**Au6PdPt (P4/mmm): biaxial strain in the (001) plane required for a specified strain normal to the plane**

Calculations with PBE in VASP 6.6.1 are used to find the biaxial strain in the (001) plane at which Au6PdPt (P4/mmm) has a strain normal to the plane of 1.82 %, within 0.40 %. The set of permitted settings is limited to -2.4, -1.2, +1.2 and +2.4 %.

The first run, at +1.2 %, gives −2.13 %. The current value is too low. Since a crystal that is stretched in a plane usually gets thinner across it, the next run uses −2.4 %, which gives 4.21 %. A straight line through the last two runs reaches the target at about −1.0 %. The nearest available setting is −1.2 %, which gives 2.06 %. The target of 1.82 % is met within the tolerance after three runs.